# Screening crystals of three elements for their minimum direct gap

We look among 12 crystals of three elements for one with a minimum direct gap of 1.4 eV, within 0.1 eV. The minimum direct gap is calculated with HLE16 in VASP 6.6.1, one candidate after another. These calculations start from structures relaxed with r2SCAN, not with the method used for the properties themselves. For every candidate we already know the mean atomic mass, as given in the following table.

| candidate | mean atomic mass (u) |
|---|---|
| Al2Ga3N5 (R3m) | 33.3 |
| LuTaO4 (Cmc2_1) | 70.0 |
| GaIn3O6 (R3) | 51.0 |
| Mg2TeS (I-42d) | 52.1 |
| Ca2TeS (R-3m) | 60.0 |
| Al5As3P2 (R3m) | 42.2 |
| Mg3ZnS4 (P-43m) | 33.3 |
| Al2Ga3As5 (R3m) | 63.8 |
| FeAsSe (P2_1/c) | 69.9 |
| Al2Ga3Sb5 (R3m) | 87.2 |
| Mg3ZnSe4 (P-43m) | 56.8 |
| Ba2HfS4 (I4/mmm) | 83.1 |

Earlier results for crystals of three elements show that those with a higher mean atomic mass mostly have a smaller minimum direct gap. We use this to guide the choice among the candidates. For Mg3ZnSe4, the first candidate, the calculation yields 3.5 eV. The result lies above the target, and we therefore turn to a crystal with a higher mean atomic mass: Ba2HfS4, whose mean atomic mass is 83.1 u. It gives 1.3 eV. This value lies within the tolerance of the target, so this crystal is the one we were looking for.